At which strain along [0001] under uniaxial stress does the transverse strain of MgAl2GeC (P3m1) come to 0.25 %, within 0.05 %? I tried to answer this with r2SCAN calculations in GPAW. The settings available to me were limited to -2.4, -1.2, +1.2 and +2.4 %.

I began with +1.2 %, which gives −0.24 %. So far the value was too low. It is well established that a crystal that is stretched in one direction usually shrinks across it, so the next setting to try was −1.2 %, and it gave 0.23 %. Since this is within the tolerance, there was no need for another run.